For MgZn2Cd3O6 (P31m), the transverse strain is to be brought to 0.189 %, within 0.040 %, by choosing the strain along [11-20] under uniaxial stress. Calculations with r2SCAN in the unnamed plane-wave code at different settings settle the question. Calculations are available only at -1, -0.5, +0.5 and +1 %, so the answer has to be chosen from among these settings.

The search opens with a run at +0.5 %, which gives −0.179 %. The result up to now is too low. It is known that a crystal that is stretched in one direction usually shrinks across it, so the setting should be changed in that sense, and we therefore try −0.5 %, obtaining 0.179 %. This is within the tolerance, so the search ends here after two runs.